## Adjusting thickness of a film with (10-10) faces to reach a target minimum direct gap in AlInCu2O4 (P-3m1)

The aim is to find the thickness of a film with (10-10) faces that brings the minimum direct gap of AlInCu2O4 (P-3m1) to 1.13 eV, within a tolerance of 0.02 eV. The calculations are carried out with r2SCAN in the unnamed code. Only the settings 5.3, 8, 10.6 and 13.3 Å were available for the calculations.

The first run, at 5.3 Å, gave 1.53 eV. Because the first run was made at the extreme setting and its result was too high, the search can proceed in one direction only. The run at 10.6 Å followed and gave 1.13 eV. This result falls within the accepted tolerance around the target of 1.13 eV. No further setting was tested.